We search 10 crystals that contain sodium for a maximum zone-centre phonon frequency without LO shift of 276 cm⁻¹, within 10 cm⁻¹, calculating one candidate after another with PBEsol in SIESTA 5.4.2. We already have the mean atomic mass of each candidate, shown below.

\begin{tabular}{lrr}
\hline
candidate & structure & mean atomic mass (u) \\
\hline
Na3AsSe4 & I-43m & 57.47 \\
NaGaSe2 & I4/mcm & 62.66 \\
NaNbS3 & R3c & 42.42 \\
Na2YTe2F & Cmmm & 68.18 \\
Na3PSe4 & I-43m & 51.98 \\
NaSb & Fd-3m & 72.38 \\
BaNa4S2Br2 & P4/mmm & 50.36 \\
Na3SbSe4 & I-43m & 63.33 \\
NaMo3O9 & P6/mmm & 34.99 \\
Na3BiSe4 & I-43m & 74.23 \\
\hline
\end{tabular}

For crystals that contain sodium, earlier results point to a pattern: when the mean atomic mass is higher, the maximum zone-centre phonon frequency without LO shift is mostly lower. We choose candidates with that in mind.

For Na3PSe4, the first candidate, the maximum zone-centre phonon frequency without LO shift is 399 cm⁻¹.

Too high. We move to a higher mean atomic mass and take NaGaSe2, with 62.66 u, which gives 279 cm⁻¹.

This is the crystal we were after, found after two runs.